Which of 8 films with (100) faces has an electron affinity of 2.16 eV, within 0.08 eV? Candidates are calculated one after another with r2SCAN+D4, run in VASP. The crystal structures had been relaxed with a different method, PBE, before these calculations. The candidates and their band gap, taken from earlier calculations:

<table>
<tr><th>candidate</th><th>crystal structure</th><th>film</th><th>band gap (eV)</th></tr>
<tr><td>Zn4HgTeSe4(100)</td><td>Imm2</td><td>4.2 Å</td><td>1.993</td></tr>
<tr><td>Al5SbAsP3(100)</td><td>–</td><td>8 Å, Sb at the surface</td><td>1.516</td></tr>
<tr><td>Li2SO4(100)</td><td>P2_1/c</td><td>8.1 Å</td><td>6.601</td></tr>
<tr><td>CaMgH4(100)</td><td>P2_1/m</td><td>11.5 Å</td><td>3.063</td></tr>
<tr><td>LaCuSO(100)</td><td>P4/nmm</td><td>8.0 Å</td><td>1.879</td></tr>
<tr><td>Cd2HgTe3(100)</td><td>I-4m2</td><td>9.4 Å</td><td>1.338</td></tr>
<tr><td>MgO(100)</td><td>P4_2/mnm</td><td>11.1 Å</td><td>3.569</td></tr>
<tr><td>Al5As2P3(100)</td><td>–</td><td>8 Å, As at the surface</td><td>1.671</td></tr>
</table>

Previous results for films with (100) faces indicate that a larger band gap mostly comes with a smaller electron affinity. Candidates were chosen with this in mind. Li2SO4(100) is calculated first. Its electron affinity comes out as 0.97 eV. The value lies below the target. A smaller band gap is therefore sought, and MgO(100), at 3.569 eV, gives 2.18 eV. With this, a crystal matching the target of 2.16 eV is identified. The search ends here.